The question addressed here was at which pressure the effective hole mass of H11C16N3 (P-1) would equal 1.72 mₑ to within 0.03 mₑ. It was answered with LDA calculations in CP2K. The geometries used here were taken from earlier relaxations with HSE06+D3. The grid of settings comprised 1, 2, 3 and 4 GPa only.

At 1 GPa, the initial calculation yielded 2.04 mₑ.

A value that was too high came from the first run, which used an extreme setting. The remaining settings all lay on one side, so 2 GPa was taken next, with a result of 1.80 mₑ.

The last step had moved in the right direction but not far enough, so the next run was made further on, at 4 GPa. It gave 1.53 mₑ.

The straight line through the previous two runs crossed the target at about 2.6 GPa. At 3 GPa, the setting nearest to this, the value was 1.65 mₑ.

The search ended without a suitable setting. The results for the neighbouring settings 2 GPa and 3 GPa bracketed the target of 1.72 mₑ, yet both lay outside the tolerance. Of the two, 3 GPa came closest, giving 1.65 mₑ, and a straight line between them reached the target at roughly 2.5 GPa.